**Finding the pressure that gives Ga2InB3N6 (P3m1) a chosen lattice parameter c**

Calculations with PBE in VASP 6.6.1 are used to find the pressure at which Ga2InB3N6 (P3m1) has a lattice parameter c of 14.8554 Å, to within 0.0040 Å. The choice is limited to 0, 1.5, 3 and 4.5 GPa, because runs were possible only at these settings.

The search begins at 0 GPa, and the result there is 14.8913 Å. Up to this point the value was too high. It is known that pressure usually shortens the lattice parameters, so the search moved to 1.5 GPa and obtained 14.8688 Å. A linear estimate based on the last two runs points to about 2.4 GPa. We therefore run at 3 GPa, the closest available setting, and obtain 14.8471 Å. Settings 1.5 GPa and 3 GPa are neighbours, and their results bracket 14.8554 Å. Since neither result falls within the tolerance, no setting was found. The closest result, 14.8471 Å, belongs to 3 GPa. A linear estimate places the target at about 2.4 GPa.